We want to find the biaxial strain in the (10-10) plane at which Li8SnO6 (R-3) has a density of 3.327 g/cm³, to within 0.009 g/cm³, using PBEsol calculations in VASP. Calculations are available only at the following settings: -2, -1, 0, +1 and +2 %.

At 0 %, the first run gives 3.418 g/cm³. With the result too high, we can rely on a simple physical fact: stretching a crystal usually lowers its density. The setting that this suggests next is +1 %, and it gives 3.371 g/cm³.

Drawing a straight line through the two most recent results, the target lies at roughly +1.9 %. At the nearest setting, +2 %, the result is 3.325 g/cm³. With that, the target is met within the tolerance, and the search ends.

The table below lists every run described above, in the order in which it was carried out.

```
strain (%)	density (g/cm³)
0	3.418
1	3.371
2	3.325
```